Finding the share of Li replaced by Na that gives LiF (rock salt) a chosen volume per atom

Using r2SCAN+D4 in the unnamed code, we look for the share of Li replaced by Na at which LiF (rock salt) has a volume per atom of 9.237 Å³, give or take 0.200 Å³. The workflow can run calculations only at 0, 25, 75 and 100 %.

Our first setting is 0 %. The result is 7.883 Å³. With the first result too low and the first setting already at the edge of the range, there is only one direction left to search. Running 75 % next gives 11.243 Å³. Fitting a straight line to the last two runs places the target at about 30 %. We take 25 %, the nearest available setting, which yields 9.231 Å³. That is close enough to 9.237 Å³ to fall within the tolerance, and the search stops after three runs.